# Adjusting the biaxial strain in the (001) plane to set the volume per atom of Ba2TiTaO6 (P4/mmm)

The search concerned Ba2TiTaO6 (P4/mmm): at which biaxial strain in the (001) plane would its volume per atom be 13.071 Å³, within 0.030 Å³? It was carried out with PBE in SIESTA 5.4.2. No settings other than -3, -2, -1 and 0 % could be used for the runs.

Starting at 0 %, the calculation gave 13.615 Å³.

The value obtained so far was too high. Since stretching a crystal usually gives it more volume, the next run used −2 %, which gave 13.260 Å³.

By a linear estimate through the last two points, the target lay at about −3.1 %. At −3 %, the nearest setting that could be used, the result was 13.091 Å³.

With this value inside the tolerance, the search was complete after three runs.